This search asks at which biaxial strain in its plane WTeS (single layer) reaches a band gap of 1.35 eV, within 0.01 eV. GPAW with PBE supplies the values. The available runs use -1, -0.5, 0, +0.5 and +1 %, and nothing lies in between.

At −0.5 %, the first calculation yields 1.32 eV. The result lies below the target, and one run leaves the direction open. We therefore calculate at 0 % and find 1.25 eV.

The direction is wrong, so we switch sides and calculate at −1 %. The result is 1.35 eV. This lies within the tolerance, so the search stops after three runs.